Which of the crystals that contain indium meets a set formation energy

The aim was to find which of 10 crystals that contain indium had a formation energy of −0.34 eV/atom, within 0.02 eV/atom. The formation energy was calculated for one candidate at a time with LDA in SIESTA. For reference, the candidates' mean nearest-neighbour distances from earlier calculations were as follows.

```
candidate           mean nearest-neighbour distance (Å)
InSbTe3 (P2/m)                                     2.98
AlIn3SbAsP2 (Ima2)                                 2.50
InAgS2 (R-3m)                                      2.65
InNiSn2 (P-6m2)                                    2.64
InCuSe2 (P-4m2)                                    2.45
ScIn2Bi2As (P-6m2)                                 2.72
InTlBi2 (P4/mmm)                                   3.29
InCdBiTe (R3m)                                     2.82
InAuIN (R3m)                                       2.51
Zn3AlInO6 (R3m)                                    1.93
```

The search drew on earlier results for crystals that contain indium, in which a larger mean nearest-neighbour distance mostly coincided with a higher formation energy.

1. First, InAuIN was calculated. Its formation energy came out as 0.22 eV/atom.
2. The result lay above the target. The next candidate, InCuSe2, had a smaller mean nearest-neighbour distance (2.45 Å) and gave −0.35 eV/atom.

This crystal met the target, so the search stopped here.